Search over biaxial strain in the (0001) plane for a specified maximum zone-centre phonon frequency without LO shift of Si3Ge (R3m)

Target for this series: a maximum zone-centre phonon frequency without LO shift of 469.43 cm⁻¹ for Si3Ge (R3m), within 2.00 cm⁻¹, by adjusting the biaxial strain in the (0001) plane. Calculations are done with PET-OMat-S in UPET. No settings other than -2, -1, 0, +1 and +2 % could be computed in this series.

The first run, at 0 %, gave 485.06 cm⁻¹. As the value is too high and the direction is not yet known, a second point was calculated at +2 %. The result was 468.39 cm⁻¹. The result agrees with the target of 469.43 cm⁻¹ within the tolerance, so no further runs are needed. The search took two runs.